### Biaxial strain in its plane as a route to a target band gap in BN (single layer)

At which biaxial strain in its plane does the band gap of BN (single layer) reach 4.41 eV, within 0.01 eV? Calculations with LDA (VWN) in FLEUR answer this. All structures had first been relaxed with PBEsol. Runs could be performed at 0, +0.8, +1.6 and +2.4 % and at no other settings.

At 0 %, the first run yields 4.56 eV.

With the first run placed at the extreme end of the range and its result too high, the search could only move in one direction. +0.8 % was therefore tried next, giving 4.50 eV.

The last step went the right way but not far enough, so the next run is at +1.6 %, further on. It gives 4.45 eV.

The last two runs, joined by a straight line, point to about +2.24 %. The closest available setting, +2.4 %, gives 4.39 eV.

No setting met the target. The neighbouring settings +1.6 % and +2.4 % bracket the target of 4.41 eV, but neither result falls within the tolerance. The closer of the two is +2.4 %, with 4.39 eV, and a straight line between the two results reaches the target at about +2.13 %.